Which strain along [11-20] under uniaxial stress gives BN (P6_3/mmc) a minimum direct gap of 3.360 eV, to within 0.006 eV? LDA runs in Quantum ESPRESSO 7.5 settle this. Before these calculations, each structure was relaxed with rev-vdW-DF2. Runs are possible only at the following settings: 0, +1, +2 and +3 %.

A first run at 0 % yields 3.392 eV. With the first run at the edge of the range already too high, the remaining candidates all lie on one side. The next is +2 %, with 3.327 eV.

By a straight line through the last two points, the target lies at about +1.0 %. +1 % is nearest and gives 3.363 eV. This lies within the tolerance of the target, so no further run is needed. Total: three runs.